Among crystals that contain tungsten: a crystal with a specified formation energy

Target: a formation energy of -0.5514 eV/atom, within 0.0300 eV/atom, among 12 crystals that contain tungsten. Each candidate is calculated in turn using r2SCAN+D3(BJ) in VASP. The table gives the known mean atomic mass for every candidate.

\begin{tabular}{lr}
\hline
candidate & mean atomic mass (u) \\
\hline
WMo3Te7Se (Pm) & 120 \\
W2MoSe3S3 (Cm) & 89 \\
TiWTeS3 (P3m1) & 76 \\
W3MoTe5Se3 (Pm) & 127 \\
WMoSe4 (Amm2) & 99 \\
V2WSe4S2 (P3m1) & 74 \\
ZrWS4 (P-3m1) & 67 \\
ReWTe2S2 (Pmn2\_1) & 115 \\
HfWSeS3 (P3m1) & 90 \\
W2Mo2Te3Se4S (Pm) & 108 \\
HfW2MoSe8 (P1) & 106 \\
NbW3Te4S4 (P3m1) & 107 \\
\hline
\end{tabular}

Among crystals that contain tungsten, a higher mean atomic mass has mostly gone with a higher formation energy in earlier results. The choice follows this. A first calculation, for ZrWS4, gives -1.2122 eV/atom. As the value is below the target, NbW3Te4S4 is chosen next for its higher mean atomic mass of 107 u. It yields -0.5604 eV/atom. This crystal is the one sought, and the search ends.